Target: a volume per atom of 10.94 Å³, tolerance 0.50 Å³, among 11 crystals that contain scandium. The calculations use PBEsol in Quantum ESPRESSO and treat one candidate at a time. For every candidate, the mean atomic mass is known in advance:

<table>
<tr><th>candidate</th><th>structure</th><th>mean atomic mass (u)</th></tr>
<tr><td>Sc2AlInN4</td><td>R3m</td><td>35.97</td></tr>
<tr><td>Sc3Zn2InO8</td><td>R-3m</td><td>36.32</td></tr>
<tr><td>YScGa2N4</td><td>Pm</td><td>41.17</td></tr>
<tr><td>ScBN2</td><td>P-4m2</td><td>20.95</td></tr>
<tr><td>Sc2Si2O7</td><td>C2/m</td><td>23.46</td></tr>
<tr><td>YScAl2N4</td><td>C2</td><td>30.48</td></tr>
<tr><td>Sc2GaInN4</td><td>P3m1</td><td>41.31</td></tr>
<tr><td>Sc4Cu2AsPSe4</td><td>C222</td><td>60.72</td></tr>
<tr><td>Sc3Pb</td><td>I4/mmm</td><td>85.52</td></tr>
<tr><td>Sc7Ti</td><td>P-6m2</td><td>45.32</td></tr>
<tr><td>ScGaCu2O4</td><td>C2/m</td><td>38.22</td></tr>
</table>

Among crystals that contain scandium, earlier results show that a higher mean atomic mass mostly goes with a larger volume per atom. This guides the choice.

The first calculation treats Sc2GaInN4 and yields 13.73 Å³.

That is too high, so the next candidate has a lower mean atomic mass: Sc2AlInN4, at 35.97 u. It gives 10.79 Å³.

That is within the tolerance, so this crystal is the one sought. The search stops here.